At which biaxial strain in the (001) plane does the c-axis lattice thermal conductivity at 300 K of GeO2 (rutile) reach 54.2 W/(m K), within 0.2 W/(m K)? PBEsol calculations in Quantum ESPRESSO 7.5 answer this. The answer is limited to the computed settings, which are -1.6, -0.8, 0, +0.8 and +1.6 %.

First run: +1.6 %, giving 50.6 W/(m K). Because the first run, at the end of the range, gave too low a value, all remaining candidates lie on one side. The next is 0 %, with a result of 53.8 W/(m K). The change was in the right direction but too small. A run further on, at -0.8 %, gives 54.3 W/(m K). This is within the tolerance of the target, and the search ends after three runs.